## Determination of the strain along [001] under uniaxial stress at which SnO2 (I4_1/amd) attains a target minimum direct gap

The aim was to find the strain along [001] under uniaxial stress at which the minimum direct gap of SnO2 (I4_1/amd) reached 3.619 eV within 0.010 eV. This was determined from G0W0@PBE calculations in VASP 6.6.1. The geometries used here were taken from earlier relaxations with LDA. The grid of settings comprised 0, +1, +2 and +3 % only.

Starting at 0 %, we obtained 3.878 eV. Since the result from the extreme setting used first was too high, all remaining candidates lay on one side of it. The run with +2 % followed and yielded 3.702 eV. From the last two points, a linear estimate put the target at roughly +2.9 %. The closest setting, +3 %, was used next and gave 3.612 eV. This was within the tolerance, and the search ended.